### A search among crystals of space group Pmm2 for a wanted formation energy

We seek, among 16 crystals of space group Pmm2, a crystal with a formation energy of −2.4616 eV/atom. A deviation of 0.1000 eV/atom is accepted. Each candidate is calculated separately with SevenNet-l3i5, using SevenNet 0.13.0. For each candidate, the mean nearest-neighbour distance has already been calculated. We collect these values here.

```
candidate,mean nearest-neighbour distance (Å)
Zn2Cd2TeSe3,2.572
Co6NiPd,2.473
NbPb2BiO6,2.098
Al4Co2NiIr,2.465
KLaZr2O6,2.198
CoNiCuPd,2.487
ZrHf2Pb3O9,2.151
PtRuW2,2.753
Hf2SiSnO8,1.805
HfTiPb2O6,2.057
AlGaIn2Sb4,2.746
ZrHfGe2O6,2.069
CuAg5Sn2,2.909
HfTiNb2O8,2.006
ZrNi6Mo,2.487
Ni6Sn2BiSb,2.509
```

The choice is guided by a trend. For crystals of space group Pmm2, those with a larger mean nearest-neighbour distance mostly show a higher formation energy.

The first candidate is AlGaIn2Sb4. Its formation energy comes out as −0.1320 eV/atom.

The result lies above the target. We therefore turn to a crystal with a smaller mean nearest-neighbour distance: ZrHf2Pb3O9, at 2.151 Å. Its value is −2.5189 eV/atom.

This is the crystal we were looking for.